Here the aim is to adjust the pressure until the lattice parameter c of Lu2YScO6 (R32) comes within 0.0400 Å of 13.7440 Å. Each run is a calculation with MACE-MPA-0 in MACE 0.3.16. The calculations can be carried out only at the following settings: 0, 3, 6 and 12 GPa.

At 6 GPa, the calculated value is 14.0894 Å. The current value is too high. From physics we expect the following: pressure usually shortens the lattice parameters. Following this, we continue with 12 GPa and obtain 13.7669 Å. This is within the tolerance of the target, so the search ends here after two runs.